The question is which biaxial strain in the (110) plane gives PbSe (rock salt) a strain normal to the plane of 1.84 %, to within 0.20 %, and it is answered by LDA calculations in the unnamed code. Calculations are available only at -2.4, -1.2, +1.2 and +2.4 %, so the answer has to be chosen from among these settings.

At +1.2 %, the first run gives a value of -0.88 %.

We know that a crystal that is stretched in a plane usually gets thinner across it. With the value so far too low, this tells us to continue with -1.2 %, and that run yields 0.91 %.

The linear estimate from the last two runs is about -2.4 %, so the next run is at the nearest available setting, -2.4 %. It gives 1.85 %.

That is close enough to the target, and the search is complete after three runs.

Each run mentioned above appears once in the table that follows, in the order it was done.

| strain (%) | normal strain (%) |
|---|---|
| 1.2 | -0.88 |
| -1.2 | 0.91 |
| -2.4 | 1.85 |